Which of 9 films that contain scandium has a density of states near the Fermi level of 1.06 states/eV per atom, within 0.04 states/eV per atom? To answer this, candidates are calculated one after another using PBE in Quantum ESPRESSO 7.5. The mean nearest-neighbour distance of each candidate is known from earlier calculations and is listed below.

| candidate | crystal structure | film | mean nearest-neighbour distance (Å) |
|---|---|---|---|
| LaScSi(100) | I4/mmm | 8.7 Å | 2.89 |
| ScCu(110) | CsCl type | 4.6 Å | 2.61 |
| Sc2Hf3Ta3(0001) | – | 10 Å, Ta at the surface | 2.88 |
| ScP(001) | rock salt | 13.3 Å | 2.62 |
| LiSc2Pt(110) | Heusler | 9.3 Å | 2.76 |
| Sc2Hf3Cd3(0001) | – | 10 Å, Cd at the surface | 3.00 |
| ScV2BrN2(11-20) | P-6m2 | 7.8 Å | 2.07 |
| ScTiCN(11-20) | R3m | 7.8 Å | 2.09 |
| Sc2BC2(110) | – | 9 Å, Sc at the surface | 1.77 |

Previous results show a tendency, within films that contain scandium, for a larger mean nearest-neighbour distance to go with a higher density of states near the Fermi level. This informs the order in which candidates are examined.

The search starts with LaScSi(100), which gives 1.49 states/eV per atom. Since the result is above the target, ScCu(110) is chosen next for its smaller mean nearest-neighbour distance of 2.61 Å. Its result is 1.05 states/eV per atom. This crystal is therefore the one being looked for.